Which of 10 crystals of space group R-3m that contain copper had a density of 3.9 g/cm³, to within 0.2 g/cm³, was determined by calculating one candidate at a time with PBE in Quantum ESPRESSO 7.5.

The table below gave the known mean atomic mass of each candidate.

| candidate | mean atomic mass (u) |
|---|---|
| Al2Cu3Ru3 | 68.5 |
| Al2Cu3Ag3 | 71.0 |
| Co3Ni3Cu2 | 60.0 |
| MnCu | 59.2 |
| Al4Cu | 34.3 |
| GaCu2Ag4Si | 82.0 |
| AlCuTe2 | 86.4 |
| Cu3Rh | 73.4 |
| Al2Co3Cu3 | 52.7 |
| Al3Cu | 36.1 |

The choice of candidates followed earlier results for crystals of space group R-3m that contain copper, in which a higher mean atomic mass mostly came with a higher density.

1. Al2Cu3Ru3 was calculated first and gave 8.4 g/cm³.
2. The value lay above the target. Al4Cu, with a lower mean atomic mass of 34.3 u, was calculated next and gave 3.7 g/cm³.

This was the crystal that had been looked for, and the search ended.